Search for the strain along [110] under uniaxial stress that gives SnO2 (rutile) the wanted maximum zone-centre phonon frequency without LO shift

For SnO2 (rutile), the strain along [110] under uniaxial stress was sought at which the calculated maximum zone-centre phonon frequency without LO shift equals 712 cm⁻¹ within 1 cm⁻¹. All runs used BEEF-vdW in VASP 6.6.1. At -0.8, 0, +0.8 and +1.6 %, and at no other setting, runs could be performed.

The first run, at +1.6 %, gives 690 cm⁻¹.

At the outermost setting the value already fell short of the target, which leaves settings on one side only. Of these, +0.8 % is run next, with a result of 696 cm⁻¹.

A straight line through the last two runs reaches the target at about -1.33 %. The nearest available setting is -0.8 %, which gives 712 cm⁻¹.

With this value inside the tolerance, the search is complete.